Which share of Tl replaced by Zn gives YTl (CsCl type) a density of 7.14 g/cm³? A deviation of up to 0.20 g/cm³ is accepted. The density is calculated with PET-OMAD-S in UPET 0.3.1. Calculations can be done for 0, 33.3, 66.7 and 100 % and for no other setting.

At 0 %, the result is 9.36 g/cm³. The result is too high, and the first run sat at the edge of the range. So only one direction is left. Running 33.3 % gives 8.30 g/cm³. A straight line through the last two results points to 70 %. The nearest setting we can use is 66.7 %. It gives 7.13 g/cm³. This is within the tolerance. The search ends.